Calculations with PBE in VASP 6.6.1 are used to determine the biaxial strain in the (100) plane at which the minimum direct gap of PbTiO3 (Amm2) comes to 2.12 eV, within a tolerance of 0.02 eV. The calculations, however, can only be carried out at -3, -2, -1 and 0 %, and at no other settings.

The search opens with a run at 0 %, and the result is 2.61 eV.
The first run already used a setting at one end of the available range, and its value came out too high. Only settings on one side of it are therefore left to try, so the search moves on to -1 %, which gives 2.49 eV.
The direction was correct but the step not large enough, so we continue to -2 %, which gives 2.30 eV.
The linear estimate based on the two most recent runs is about -2.9 %. Since -3 % is the nearest setting available, we calculate there and find 2.12 eV.
With this result inside the tolerance, the search stops, having taken four runs in total.